At which biaxial strain in the (0001) plane does BiFeO3 (R3c) have a volume per atom of 12.110 Å³, within 0.020 Å³? We answer this question with PBEsol calculations in VASP 6.6.1. For this question, the available settings are 0, +0.75, +1.5 and +2.25 %, and we cannot compute any values in between.

At +1.5 %, our first run yields 12.312 Å³. So far the result is too high. We know that stretching a crystal usually gives it more volume. This points to 0 %, which yields 12.100 Å³. This meets the target of 12.110 Å³ within the tolerance, and the search finishes after two runs. If we interpolate between the runs, we find that exactly 12.110 Å³ lies at about +0.071 %.